This study searches 15 films that contain nitrogen for an electron affinity of 1.25 eV within 0.10 eV. Each candidate is evaluated in turn with HSE06@PBE as implemented in GPAW. All structures had been optimised with r2SCAN before the present calculations.

Previously computed values of the band gap are collected for all candidates in the following table.

```
candidate       crystal structure    film  band gap (eV)
Na3PN2O6(010)                Imm2  10.5 Å           4.22
AlN(001)                rock salt  18.2 Å           4.42
NaNO2(010)                   Imm2  10.8 Å           3.90
MgGeN2(11-20)                 R3m   4.8 Å           1.81
Li4HN(110)                 I4_1/a   6.8 Å           2.73
Al2GaN3(11-20)              P-3m1   8.7 Å           1.71
BN(110)               zinc blende   7.6 Å           3.94
MgCd2C3N6(010)               C2/m  15.5 Å           3.36
Si3N4(0001)                P6_3/m   4.4 Å           2.70
AlB2N3(010)                    Cc  12.1 Å           3.81
BaCSNCl(010)               P2_1/m   7.0 Å           4.93
ZnSiN2(100)                Pna2_1  10.5 Å           3.45
GaAlN2(010)                    Cm   7.9 Å           3.47
Ge2SnN4(010)               P2_1/m   8.0 Å           1.26
ZrBN2Cl(100)                I-4m2   7.8 Å           3.90
```

In the case of films that contain nitrogen, earlier work shows that a larger band gap is largely associated with a smaller electron affinity, and the search is steered accordingly.

The first candidate, AlB2N3(010), gives an electron affinity of 2.36 eV. With the value too high, a larger band gap is sought, and BaCSNCl(010) (4.93 eV) is selected. It returns 1.20 eV. This crystal therefore meets the criterion of 1.25 eV, and the search concludes after two runs.